### Screening crystals that contain aluminium by minimum direct gap

Using VASP 6.6.1 with r2SCAN, candidates from 10 crystals that contain aluminium are calculated one by one until the minimum direct gap matches 1.929 eV within 0.090 eV.

Earlier calculations give the mean nearest-neighbour distance of each candidate, listed in the table below.

<table>
<tr><th>candidate</th><th>mean nearest-neighbour distance (Å)</th></tr>
<tr><td>Sc3AlN4 (P-43m)</td><td>2.00</td></tr>
<tr><td>Al8As5P3 (Amm2)</td><td>2.40</td></tr>
<tr><td>AlGa2N3 (P-3m1)</td><td>2.07</td></tr>
<tr><td>AlGa3P4 (P3m1)</td><td>2.36</td></tr>
<tr><td>Sc4AlN5 (I4/m)</td><td>2.16</td></tr>
<tr><td>AlIn7AsP7 (Pm)</td><td>2.51</td></tr>
<tr><td>AlIn4Sb5 (Cm)</td><td>2.78</td></tr>
<tr><td>Mg3Al2S6 (R3)</td><td>2.29</td></tr>
<tr><td>MgAl2C2 (P-3m1)</td><td>2.10</td></tr>
<tr><td>Sc2Al3InN6 (P-3m1)</td><td>2.12</td></tr>
</table>

Earlier results for crystals that contain aluminium show that those with a larger mean nearest-neighbour distance mostly have a smaller minimum direct gap, and this guides the choice.

The first candidate is Mg3Al2S6, with a minimum direct gap of 3.660 eV.

Since the result is too high, we pick a crystal with a larger mean nearest-neighbour distance, namely AlIn7AsP7 (2.51 Å), and get 1.068 eV.

From a linear estimate based on the last two results, the target lies near a mean nearest-neighbour distance of 2.44 Å. We take Al8As5P3 (2.40 Å) and get 1.765 eV.

Taking a straight line through the last two points, the target falls at a mean nearest-neighbour distance of about 2.37 Å. Nearest among the rest is AlGa3P4 at 2.36 Å, giving 1.893 eV.

So AlGa3P4 is the answer, with 1.893 eV, found after four runs.